The question is at which biaxial strain in the (100) plane the density of Ga2InSb3 (I-4m2) reaches 5.692 g/cm³, within 0.010 g/cm³. Calculations with PBEsol in VASP answer it. Each run must use one of the settings -1.2, 0, +1.2 and +2.4 %.

At +2.4 % the result is 5.425 g/cm³. The value so far is too low. It is known that stretching a crystal usually lowers its density. The next setting is chosen on the side this points to. That setting is +1.2 %. It gives 5.519 g/cm³. A linear estimate from the last two runs puts the target near -1.0 %. The run is made at -1.2 %, the closest setting. The result is 5.697 g/cm³. The result matches the target of 5.692 g/cm³ within the tolerance. The search stops after three runs.